**Finding the share of Rh replaced by Pt that gives Rh (fcc) a chosen volume per atom**

The task here is to find the share of Rh replaced by Pt that brings the volume per atom of Rh (fcc) to 15.0 Å³, with a tolerance of 0.1 Å³. The answer comes from calculations with PBEsol using the unnamed plane-wave code. Calculations are available only at the following settings: 0, 37.5, 62.5, 75 and 100 %.

We start at 0 % and obtain 13.5 Å³. Since the first run already sat at one end of the range of settings and its value was too low, the remaining candidates all lie on one side of it. Of these, 62.5 % comes next, and it gives 14.5 Å³.

From a straight line through the two most recent results, the target lies at about 94 %. So the next run is at 100 %, the nearest available setting. It gives 15.0 Å³. This lies close enough to the target, and we stop here.